### Finding the biaxial strain in the (001) plane that gives AlInAs2 (P-4m2) the phonon-limited electron mobility at 300 K I want

The question is at which biaxial strain in the (001) plane the phonon-limited electron mobility at 300 K of AlInAs2 (P-4m2) reaches 3233.1 cm²/(V s), within 10.0 cm²/(V s), and PBEsol calculations in Quantum ESPRESSO 7.5 are used to find it. The mobility also draws on other calculations: HSE06 bands from VASP, and GGA electron–phonon couplings from Quantum ESPRESSO. Runs are only possible at -1, 0, +1 and +2 %, so the answer has to come from one of those settings.

The search begins at -1 %, which gives 2950.3 cm²/(V s). The first run used the setting at the very end of the range, and its result was too low, so the search continued with the settings on the only side left, beginning with 0 %. It gave 3040.0 cm²/(V s). From a straight line through the last two runs, the target should be met at around +2.2 %. The closest setting is +2 %, and it gives 3238.7 cm²/(V s). That falls within the tolerance, so no further runs are needed.